Which strain along [010] under uniaxial stress brings the band gap of AlGaAsP (Pmm2) to 1.06 eV within 0.01 eV? PBEsol runs in Quantum ESPRESSO 7.5 decide it. Settings other than -2.4, -1.6, -0.8 and 0 % cannot be run.

Start at 0 %, giving 1.12 eV. Since the first run already sat at an end of the range and came out too high, the search can only move the other way. -0.8 % gives 1.05 eV. This is within tolerance, and the search ends after two runs.